The question is at which biaxial strain in the (11-20) plane the density of GaInAs2 (P3m1) comes to 5.362 g/cm³, within 0.008 g/cm³. The runs use r2SCAN in VASP 6.6.1. Runs are possible only at -0.75, 0, +0.75 and +1.5 %.

Run 1 is at 0 %. It gives 5.421 g/cm³. Result so far: too high. From physics, stretching a crystal usually lowers its density. The search therefore continues with +0.75 %, which gives 5.366 g/cm³. The setting +0.75 % gives 5.366 g/cm³, which meets the target. The search used two runs.